**Determination of the pressure that yields a prescribed mean nearest-neighbour distance in Al8Sb4AsP3 (R3m)**

A sequence of runs with PBEsol in VASP is carried out to identify the pressure at which the mean nearest-neighbour distance of Al8Sb4AsP3 (R3m) equals 2.46 Å within 0.01 Å. The settings considered here are restricted to 0, 1.5, 3 and 4.5 GPa.

The first run, at 4.5 GPa, yields 2.41 Å.

It is known that pressure usually brings the atoms closer together. With the current value too low, the calculation was therefore repeated at 1.5 GPa, which yielded 2.44 Å.

A straight line through the last two runs reaches the target at about -0.5 GPa. The nearest available setting, 0 GPa, gives 2.46 Å.

With this value, the target of 2.46 Å is met within the tolerance, so the search was ended after three runs.